Target: a band gap of 5.52 eV, with a tolerance of 0.10 eV. Candidates: 8 crystals of three elements. Each is calculated in turn with B3LYP in VASP. Here are the candidates with their known mean atomic masses:

| candidate | structure | mean atomic mass (u) |
|---|---|---|
| SrMg2P2 | P-3m1 | 39.64 |
| TlCuS2 | P-4m2 | 83.01 |
| SrMg2Sb2 | P-3m1 | 75.95 |
| LiTaO3 | R3c | 47.18 |
| MgSiP2 | I-42d | 28.58 |
| TaAgO3 | R-3c | 67.36 |
| MgPbP2 | I-42d | 73.36 |
| SrMg2As2 | P-3m1 | 57.21 |

Earlier results for crystals of three elements point to a trend. A higher mean atomic mass mostly comes with a smaller band gap, so we pick candidates accordingly. First up is TaAgO3, which gives 3.67 eV. That's too low, so next is a crystal with a lower mean atomic mass: LiTaO3, at 47.18 u. It gives 5.51 eV. This crystal meets the target, and the search ends after two runs.